# Biaxial strain in the (100) plane and the mean nearest-neighbour distance of InCo2Sb (C2/m)

The aim of this series of runs is to find the biaxial strain in the (100) plane at which the mean nearest-neighbour distance of InCo2Sb (C2/m) reaches 2.501 Å, within 0.002 Å. Each run is a PET-OMAD-S calculation in UPET 0.3.1. Because runs are possible only at -4.5, -3, -1.5 and 0 %, any setting outside this list lies beyond what the data set can address.

The initial run is made at 0 % and gives 2.530 Å. The value so far was too high, and since stretching a crystal usually moves its atoms apart, the search moved to −1.5 %, which gave 2.516 Å.

A linear estimate from the last two runs places the target near −3.1 %, so the next run is made at the nearest available setting, −3 %. It yields 2.500 Å. With this the search was complete, since the result is within the tolerance.